## A search for minimum direct gap among crystals of space group I-42d

Target: a minimum direct gap of 5.45 eV, within 0.10 eV. Candidates: 14 crystals of space group I-42d. Method: GLLB-SC in GPAW 26.7.0, one calculation per candidate. For the record, r2SCAN was used to relax the crystal structures before these values were calculated. For every candidate, the mean atomic mass is known in advance, as the table shows.

```
candidate  mean atomic mass (u)
SiS2                       30.7
SnS2                       60.9
GaCuS2                     49.3
GaAgSe2                    83.9
AlInAs2                    72.9
GaAgTe2                   108.2
GaAlP2                     39.7
InAlN2                     42.5
GeS2                       45.6
Ga2GeS                     61.0
SiSe2                      62.0
AlAgSe2                    73.2
InAlSb2                    96.3
LiGaTe2                    83.0
```

Earlier results for crystals of space group I-42d show that those with a higher mean atomic mass mostly have a smaller minimum direct gap, which helps guide the choice. First up is AlAgSe2, which gives 2.58 eV. Since the value falls short, we turn to SiS2, with a lower mean atomic mass of 30.7 u. The result is 5.42 eV. This crystal meets the target, so the search is done.